Tuning the band gap of ScAlGa2O6 (Cm) by pressure

To find the pressure at which the band gap of ScAlGa2O6 (Cm) comes to 4.607 eV within 0.030 eV, we ran HSE06 calculations in VASP 6.6.1. The crystal structures had been relaxed with PBE before these calculations. Only the settings 0, 2.5, 5 and 10 GPa were available for the runs.

We started at 0 GPa, which gave 4.421 eV. After the first run at the end of the range gave too low a value, the only settings left were on one side of it. We ran 2.5 GPa next. The result was 4.606 eV. With that, the target was met and the search was closed.